## Tuning the mean nearest-neighbour distance of TaAsTe4 (Cmmm) by pressure

At which pressure does the mean nearest-neighbour distance of TaAsTe4 (Cmmm) reach 2.774 Å, within 0.001 Å? This is answered here by calculations with PBE in CP2K. For reference, the available settings are 0, 0.5, 1 and 2 GPa, and no others.

Starting at 0.5 GPa, the calculation gives 2.793 Å. It is known that pressure usually brings the atoms closer together. With the current value too high, the next setting to try is 1 GPa, which yields 2.787 Å. A linear estimate from the last two runs puts the target near 2.08 GPa. The closest setting that can be used is 2 GPa, and it gives 2.774 Å. The value is now close enough to 2.774 Å, and the search ends after three runs.